**Determination of the biaxial strain in the (001) plane at which Cd2SeS (P-4m2) attains a specified strain normal to the plane**

Calculations with r2SCAN, carried out in VASP, were used to determine the biaxial strain in the (001) plane at which the strain normal to the plane of Cd2SeS (P-4m2) equals 4.386 % within 0.400 %. Calculations are available only at the following settings: -3, -1.5, +1.5 and +3 %.

Starting at -1.5 %, the value obtained is 2.176 %. As a crystal that is stretched in a plane usually gets thinner across it, and the value obtained so far was too low, the search continued with -3 %. The result was 4.279 %. The result is close enough to 4.386 %, so no further runs are needed. The search took two runs.